**Picking a crystal from crystals of space group I-4m2 that contain silicon by its elastic constant C11**

Which of 11 crystals of space group I-4m2 that contain silicon has an elastic constant C11 of 200.6 GPa, within 7.0 GPa? We calculate the elastic constant C11 one candidate at a time with SevenNet-0 in SevenNet. The candidates and their formation energy, as found in earlier calculations, are these:

```
candidate,formation energy (eV/atom)
Zr2SiGeO8,-2.8131
LaTaSiGeO8,-2.5724
Ti2SiGeO8,-2.5001
Si2Ge3Sn,0.0262
NbSi2BiO8,-2.2908
HfCoPtSi2,-0.7880
Hf2SiGeO8,-2.9197
HfNiRuSi2,-0.7741
LuMnCoSi2,-0.7319
LaTaSi2O8,-2.8685
TaInSi2O8,-2.4907
```

For crystals of space group I-4m2 that contain silicon, earlier results show that the elastic constant C11 is mostly lower where the formation energy is higher. We let this guide the search. The first candidate is LaTaSi2O8, with an elastic constant C11 of 319.9 GPa. The value is above the target. A higher formation energy is therefore sought, and HfCoPtSi2 (-0.7880 eV/atom) is calculated next, giving 242.7 GPa. The last value is too high. A higher formation energy points to Si2Ge3Sn, at 0.0262 eV/atom, which gives 83.5 GPa. From the last two results, a linear estimate places the target at a formation energy of about -0.5727 eV/atom. Among the candidates left, LuMnCoSi2 with -0.7319 eV/atom is nearest. It gives 198.3 GPa. That matches the target within the tolerance. This crystal is the one we were looking for.